We want to find, among 11 crystals that contain yttrium, one with a band gap of 4.75 eV give or take 0.20 eV. Each candidate is calculated in turn using ABINIT with PW91. We started from structures that had been relaxed with PBE. For every candidate the mean atomic mass is known in advance, as shown here.

```
candidate         structure  mean atomic mass (u)
YGa2BiO6                 R3                    53
Y2ScNbO7                 Cm                    39
Y3Sc4GaN8                Pm                    39
YScSi2O7                 C2                    27
YAlO3      cubic perovskite                    33
Ba2YNbO6              Fm-3m                    55
SrY2SnO6                R32                    48
YPtBi          half-Heusler                   164
Y3Sc4InN8                Pm                    42
YAlO3              P6_3/mmc                    33
Y2Si2O7                C2/m                    31
```

Earlier results for crystals that contain yttrium show that those with a higher mean atomic mass mostly have a smaller band gap. This guides which candidate to try next.

1. For Ba2YNbO6, the first candidate, we get 3.01 eV.
2. That is too low, so we move to a crystal with a lower mean atomic mass: YScSi2O7, at 27 u. It gives 4.63 eV.

This is the crystal we were looking for, and the search ends here.